This search goes through 9 crystals that contain rhodium one at a time, calculating the Fermi velocity with PBEsol in VASP, until one reaches 3.2 ×10⁵ m/s within 0.1 ×10⁵ m/s.

Previous calculations provide the volume per atom for every candidate, listed below.

```
candidate  structure  volume per atom (Å³)
MnRh2Sn      Heusler                14.912
CdRh       NiAs type                19.481
RhBi       NiAs type                20.640
Zr2GaRh         Pmmm                17.579
CuRh       CsCl type                12.594
CoRhRu          P3m1                12.520
NbPtRh2       P4/mmm                14.563
NiCuRh          P3m1                11.984
TaRhWMo        F-43m                15.542
```

For crystals that contain rhodium, earlier results show that a larger volume per atom mostly goes with a higher Fermi velocity. The choice of candidate follows this.

1. We began with NbPtRh2, which gives 3.8 ×10⁵ m/s.
2. Too high. A smaller volume per atom should help, so CuRh (12.594 Å³) comes next, giving 3.1 ×10⁵ m/s.

This is the crystal sought, so the search ends here.